Question: at which strain along [001] under uniaxial stress does the band gap of ScAlN2 (C2/m) reach 0.779 eV, within 0.009 eV? Calculations with PBE in CP2K are used to find out. Runs can be done only at -3, -2, -1 and 0 %.

First run at -2 %: 0.658 eV. The value is below the target. To learn the direction, -1 % is tried next and gives 0.720 eV. A straight line through the last two runs reaches the target at about 0.0 %. The nearest available setting is 0 %, which gives 0.777 eV. Done after three runs. The setting 0 % gives 0.777 eV.